**Search over strain along [100] under uniaxial stress for a prescribed density of CoB (Pnma)**

This section describes a search for the strain along [100] under uniaxial stress at which the calculated density of CoB (Pnma) equals 7.513 g/cm³ within 0.006 g/cm³. All runs used SevenNet-l3i5 as implemented in SevenNet. Runs are available at -3.6, -2.4, -1.2 and 0 % and at no other settings.

We began at 0 %, which yields 7.469 g/cm³. The value obtained so far is too low. Since stretching a crystal usually lowers its density, the next run was made at -1.2 %, which gives 7.499 g/cm³.

The last step went in the right direction but not far enough, so the next run was made further on, at -2.4 %. It gives 7.529 g/cm³. Although the target of 7.513 g/cm³ is bracketed by the results for the adjacent settings -2.4 % and -1.2 %, both lie outside the tolerance. Of the two, -1.2 % gives the closer value, 7.499 g/cm³. Linear interpolation suggests that the target would be reached at roughly -1.8 %.